The aim is to find, among 14 films with (100) faces that contain tin, one whose surface energy equals 0.831 J/m² within 0.040 J/m². Candidates are calculated one at a time with PBEsol, using the unnamed plane-wave code.

Earlier calculations provide the mean nearest-neighbour distance of each candidate, listed as follows.

\begin{tabular}{lrrr}
\hline
candidate & crystal structure & film & mean nearest-neighbour distance (Å) \\
\hline
Na3Sn(100) & I4/mmm & 4.8 Å & 3.16 \\
CuAg2Sn(100) & Pmn2\_1 & 9.2 Å & 2.76 \\
SnSb(100) & I-4m2 & 8.9 Å & 2.99 \\
Sn4Pb(100) & I-4m2 & 4.7 Å & 2.97 \\
NiSn(100) & Pnma & 8.8 Å & 2.50 \\
CuAuSn8(100) & C222 & 6.4 Å & 2.63 \\
Cd2SiSnP4(100) & I-4 & 8.6 Å & 2.35 \\
PdPtSn8(100) & C222 & 9.6 Å & 2.69 \\
Sn2Pb3Te4Se(100) & I4mm & 4.5 Å & 2.94 \\
Ag2SnSeS2(100) & Cmc2\_1 & 6.1 Å & 2.42 \\
SnSiO4(100) & I-4 & 10.5 Å & 1.69 \\
ZnBeGeSnP4(100) & I-4 & 10.8 Å & 2.25 \\
Si2GeSnC2(100) & Imm2 & 4.7 Å & 2.00 \\
InSnBi(100) & I4mm & 5.4 Å & 3.16 \\
\hline
\end{tabular}

The choice of candidates follows a trend from earlier results for films with (100) faces that contain tin: a larger mean nearest-neighbour distance mostly comes with a lower surface energy. As the first candidate, CuAuSn8(100) has a surface energy of 0.527 J/m². Since the result falls short of the target, the next candidate has a smaller mean nearest-neighbour distance. This is Cd2SiSnP4(100) (2.35 Å), which gives 0.840 J/m². Cd2SiSnP4(100) meets the target with 0.840 J/m², after two runs.